Adjusting biaxial strain in the (100) plane to reach a set strain normal to the plane for LiNbZnO4 (P4_122)

For LiNbZnO4 (P4_122), the biaxial strain in the (100) plane giving a strain normal to the plane of −0.4 % within 0.1 % is sought by calculation (SevenNet-0, SevenNet). Settings that can be run are limited to -1, -0.5, +0.5 and +1 %.

Initial setting −0.5 %. Result: 0.4 %. So far the value is too high. The next run uses +1 %, chosen because a crystal that is stretched in a plane usually gets thinner across it. It gives −0.9 %. From a linear estimate through the last two points, the target lies at about +0.42 %. The nearest setting available is +0.5 %, which gives −0.4 %. That meets the target −0.4 % within tolerance. Search stopped after three runs.